## Tuning the volume per atom of Sc3SnB (Pm-3m) by strain along [111] under uniaxial stress

The task is to locate the strain along [111] under uniaxial stress at which Sc3SnB (Pm-3m) reaches a volume per atom of 19.973 Å³, with a tolerance of 0.020 Å³. Calculations were done with PET-OMat-S in UPET. Runs are available only at -2, -1, 0, +1 and +2 %.

First, at 0 %: 20.190 Å³.

At this stage the value is too high. Given that stretching a crystal usually gives it more volume, -2 % is the setting to try. It returns 19.961 Å³.

Result within tolerance: -2 %, giving 19.961 Å³. Runs made: two runs.